Which of 13 crystals of three elements has a band gap of 1.41 eV, within 0.20 eV? The band gap is calculated for one candidate at a time with evGW0@r2SCAN in VASP. Structures were relaxed beforehand with PBEsol. The mean atomic mass of each candidate is already known and listed below.

```
candidate	structure	mean atomic mass (u)
Ca2MgSe3	Immm	56.9
NaGaSe2	I-42d	62.7
ScNbO4	Cmmm	33.6
HgPtS2	P3m1	114.9
CsNa2Sb	Heusler	75.2
KHS	Pmc2_1	24.1
ScIn3C3	P6_3/mmc	60.8
Zn2GeO4	spinel	38.2
ZnCd3Te4	Cm	114.1
LaSO	Cmce	62.3
GaAgSe2	I-42d	83.9
BaPtO3	P6_3mc	76.1
GaBN2	P3m1	27.1
```

Among crystals of three elements, those with a higher mean atomic mass mostly have a smaller band gap. The search uses this as a guide. The first candidate is ScNbO4. Its band gap comes out at 3.87 eV. Too high. BaPtO3 is chosen next for its higher mean atomic mass of 76.1 u. The result is 4.19 eV. The run for BaPtO3 went the wrong way. The mean atomic mass evidently does not settle the outcome by itself. To bring the value down, we go to a higher mean atomic mass. The candidate ZnCd3Te4, at 114.1 u, gives 1.92 eV. This is too high. A crystal with a higher mean atomic mass is next: HgPtS2, with 114.9 u. It gives 1.47 eV. HgPtS2 gives 1.47 eV, which matches 1.41 eV within the tolerance. The search used four runs.